## How to find the strain along the line at right angles to a shortest lattice vector under uniaxial stress that gives Bi3SbSe6 (single layer) a wanted minimum direct gap

We want to find the strain along the line at right angles to a shortest lattice vector under uniaxial stress at which Bi3SbSe6 (single layer) has a minimum direct gap of 2.057 eV, allowing 0.004 eV either way. Each run is a calculation with PBE0@PBE in GPAW. The geometry of each crystal comes from an earlier relaxation with PBEsol, a separate method. Runs are available at -1, 0, +1 and +2 % and at no other settings.

We start at 0 % and get 2.127 eV. Since the value is too high and one run gives no direction, we probe at +1 %. This gives 2.099 eV. The straight line through our last two points crosses the target near +2.5 %. Running at +2 %, the closest setting, gives 2.059 eV. This lies within the tolerance, so we are done.

The runs described so far are summarised below, in the order in which they were done.

| strain (%) | minimum direct gap (eV) |
|---|---|
| 0 | 2.127 |
| 1 | 2.099 |
| 2 | 2.059 |